This search looks for the pressure that gives BaTiO3 (cubic perovskite) a density of 6.53 g/cm³, within 0.02 g/cm³. All runs use r2SCAN in VASP. Calculations can be done for 0, 4, 8, 12 and 16 GPa and for no other settings.

The first run is at 0 GPa. It gives 6.06 g/cm³. Pressure raises the density. The value so far is too low. So 4 GPa is tried next. It gives 6.19 g/cm³. Drawing a straight line through the two latest runs points to about 14.5 GPa. So the next run is at 16 GPa, which gives 6.53 g/cm³. The target was 6.53 g/cm³. This result is within the tolerance. No further runs are needed.